# Tuning the volume per atom of Ni2Pt2SiGe3 (Pm) by biaxial strain in the (001) plane

At which biaxial strain in the (001) plane does the volume per atom of Ni2Pt2SiGe3 (Pm) come to 14.36 Å³, within 0.04 Å³? We answer this with PBEsol calculations in VASP 6.6.1. Runs are available at -3, -1.5, 0, +1.5 and +3 % and at no other setting.

A first calculation at +3 % gives 14.72 Å³. With the value too high, the study turns to the side that the physics favours, because stretching a crystal usually gives it more volume. It runs 0 % and obtains 14.36 Å³. This is within the tolerance, so the search ends.